# Locating a prescribed ionisation energy within films with (11-20) faces

We seek, among 12 films with (11-20) faces, a crystal whose ionisation energy is 4.82 eV, to within 0.06 eV. Candidates are calculated one after another with PBE+D3(BJ) in VASP. Before these calculations, the structures were relaxed with PBEsol.

The band gap of each candidate has been calculated before. The table that follows reports these results.

```
candidate         crystal structure   film  band gap (eV)
Al4PN3(11-20)                  P3m1  8.2 Å            1.0
Mg2BrCl3(11-20)               P-6m2  4.3 Å            3.7
CuCl(11-20)                wurtzite  9.3 Å            1.3
MgZn3S4(11-20)                 P3m1  9.6 Å            2.8
Ga5As3P2(11-20)                 R3m  7.9 Å            1.0
Al3AsP2(11-20)                 P3m1  9.8 Å            0.9
Al2InP3(11-20)                 P3m1  7.9 Å            1.4
Zn3BeSeS3(11-20)               P3m1  9.4 Å            2.6
GaCuTeS(11-20)                  R3m  7.9 Å            0.7
MgZn2CdS4(11-20)               P3m1  9.8 Å            2.5
ZnGeAs2(11-20)                  R3m  8.0 Å            0.2
Al2BiAs(11-20)                  R3m  8.5 Å            0.6
```

For films with (11-20) faces, previous results link the two properties. A larger band gap usually comes with a higher ionisation energy. This guides the choice.

A first calculation for Al3AsP2(11-20) gives an ionisation energy of 5.55 eV.

The value lies above the target. A smaller band gap is called for, and ZnGeAs2(11-20), at 0.2 eV, gives 4.83 eV.

This lies within the tolerance. This crystal is the one that was sought.